**The biaxial strain in the (110) plane at which CdGeP2 (I-42d) attains a given maximum zone-centre phonon frequency without LO shift**

A search was made for the biaxial strain in the (110) plane at which the maximum zone-centre phonon frequency without LO shift of CdGeP2 (I-42d) equals 400.04 cm⁻¹ to within 1.00 cm⁻¹, using HSE06 as implemented in the unnamed plane-wave code. Only the settings -3, -2, -1 and 0 % can be examined, as the runs are restricted to these values.

The first calculation, at 0 %, gives 393.13 cm⁻¹.

With the first run placed at one end of the range of settings and its result too low, the remaining candidates all lay on one side, and the following run, at −1 %, gave 400.68 cm⁻¹. That result falls within the tolerance, which brought the search to an end.